### Screening crystals of space group Pm-3m that contain silicon for a target density

Using GPAW 26.7.0 with PBEsol, the density is calculated for one of 11 crystals of space group Pm-3m that contain silicon after another, until one comes within 0.1 g/cm³ of 5.6 g/cm³.

The table below gives the known mean atomic mass for each candidate.

```
candidate  mean atomic mass (u)
Co3NiSi8                     38
Ca3SiO                       33
Y3TlSi                      100
Mg3SiTe                      46
Co3RuSi8                     42
Mg8SiSn3                     48
Mg8Si3Sn                     33
NiRu3Si8                     49
AlFe3Si                      45
CoNi3Si8                     38
Si                           28
```

Earlier results for crystals of space group Pm-3m that contain silicon show that those with a higher mean atomic mass mostly have a higher density, which helps guide the choice.

A first calculation for CoNi3Si8 yields a density of 4.9 g/cm³. The value falls short, so the search turns to NiRu3Si8, whose mean atomic mass is higher at 49 u. Its result is 5.6 g/cm³. This crystal is within the tolerance, and the search is complete.